### Screening crystals of four elements by effective hole mass

Among 13 crystals of four elements, the search looks for an effective hole mass of 0.731 mₑ, within 0.060 mₑ. Each candidate receives its own calculation with revTPSS in VASP 6.6.1. Before these calculations, a relaxation with PBEsol fixed the crystal structures.

The following table gives the band gap of each candidate from earlier calculations.

```
candidate,band gap (eV)
LaSc3B4O12 (R32),4.660
YAlGa2N4 (Pm),1.272
MgPb2SeS2 (P3m1),0.968
Ca8Bi4SO (Cmmm),0.847
Nb2Sn2Pb4O13 (Imm2),1.464
HgPbTeSe (R3m),0.345
Zn2Cd3Se2S3 (R3m),1.321
Mg3Zn2Se2S3 (R3m),2.265
LaYBe2O5 (Cc),4.596
AlGaIn2O6 (R3),2.205
Na3AsSe2S2 (P2_1),0.995
LaInTeSe (R3m),0.491
Pb5Te2Se2S (R3m),0.431
```

Earlier results for crystals of four elements show that those with a larger band gap mostly have a larger effective hole mass. This guides the choice of candidates.

The search starts with YAlGa2N4, whose effective hole mass comes out at 1.742 mₑ. The value is too high, so HgPbTeSe, with a smaller band gap of 0.345 eV, comes next and gives 0.723 mₑ. The search ends here, after two runs, with this crystal as the answer.